Finding the pressure that gives Ga2BAs3 (P3m1) the volume per atom I want

Which pressure brings the volume per atom of Ga2BAs3 (P3m1) to 19.52 Å³, within 0.02 Å³, can be answered with r2SCAN calculations in GPAW, and that is what was done here. We can run the calculation at 0, 0.5, 1 and 1.5 GPa and at no other setting.

At 0 GPa, the first result is 19.84 Å³.
At this point the result is too high. We know that pressure lowers the volume per atom, so the search moves to 1 GPa, and that run gives 19.62 Å³.
Drawing a straight line through the two most recent points puts the target near 1.45 GPa, so the next run is at 1.5 GPa, the closest setting available, and it yields 19.51 Å³.
That meets the target within the tolerance, so we can stop here.